At which biaxial strain in the (001) plane does the mean nearest-neighbour distance of Nb2AlCu (Pmmm) come to 2.7353 Å, within 0.0020 Å? Calculations with PET-OMat-S in UPET 0.3.1 answer this. Runs are available only at the following settings: -0.5, 0, +0.5 and +1 %.

Starting at 0 %, the calculation gives 2.7447 Å. The result is above the target. A second run at −0.5 % is needed to see which way to go, and it gives 2.7556 Å. By a linear estimate, the target lies at about +0.43 %. Running at the nearest available setting, +0.5 %, gives 2.7340 Å. The target of 2.7353 Å is met within tolerance, and the search stops here.